For SiSn (I-4m2), the pressure giving a mean nearest-neighbour distance of 2.779 Å (within 0.003 Å) is determined by PET-OMat-S calculations in UPET. Results can be obtained for 0, 1.5, 3 and 6 GPa, but not for intermediate or other settings.

The first run, at 0 GPa, gives 2.794 Å. As the value is too high and pressure usually brings the atoms closer together, the next run uses 3 GPa. The result is 2.759 Å. A straight line through the last two runs reaches the target at about 1.3 GPa. The nearest available setting, 1.5 GPa, gives 2.778 Å. The result meets the target of 2.779 Å within tolerance, so the search stops here, after three runs.